**Looking through crystals of space group R3m for the right net spin moment per atom**

Here is how I searched 11 crystals of space group R3m for a net spin moment per atom of 1.694 μB, to within 0.050 μB. Each candidate was calculated separately with LDA in VASP 6.6.1. I already had the density of states near the Fermi level of every candidate from previous calculations, listed below.

| candidate | DOS within 0.2 eV of the Fermi level (states/eV per atom) |
|---|---|
| Co3Pd3Sn2 | 1.06 |
| Fe4CoNiPd2 | 1.10 |
| Hf2NbCr2N5 | 0.47 |
| Co3Ag3Sn2 | 0.93 |
| Mn2Fe4CoNi | 1.63 |
| CrCuSe2 | 0.29 |
| Fe4CoNiPt2 | 1.03 |
| Fe3Co3Si2 | 0.80 |
| Co3Cu3Sn2 | 0.88 |
| Co3Au3Sn2 | 0.97 |
| Co2Ni2Cu | 1.07 |

For crystals of space group R3m, previous results suggest that a higher density of states near the Fermi level tends to mean a larger net spin moment per atom, and I picked candidates accordingly.

For Co3Ag3Sn2, my first calculation, I got 0.435 μB. As the last result was too low, the search moved to a higher density of states near the Fermi level and took Fe4CoNiPd2 (1.10 states/eV per atom), giving 1.709 μB. That makes this the crystal I was after, matching 1.694 μB closely enough.